## Determination of the biaxial strain in the (0001) plane at which NbN (NiAs type) reaches a specified density

This entry records the search for the biaxial strain in the (0001) plane at which the density of NbN (NiAs type) reaches 8.514 g/cm³, within 0.020 g/cm³. Each run is a PBEsol calculation performed in the unnamed code. Calculations are available only at the following settings: -1, 0, +1 and +2 %.

The first run, at -1 %, gives 8.630 g/cm³.

So far the result is too high. It is known that stretching a crystal usually lowers its density. The search therefore moves to 0 %, which yields 8.505 g/cm³.

The deviation from the target is within the tolerance, and the search stops here.

If the runs are interpolated, a value of precisely 8.514 g/cm³ corresponds to a setting of approximately -0.07 %.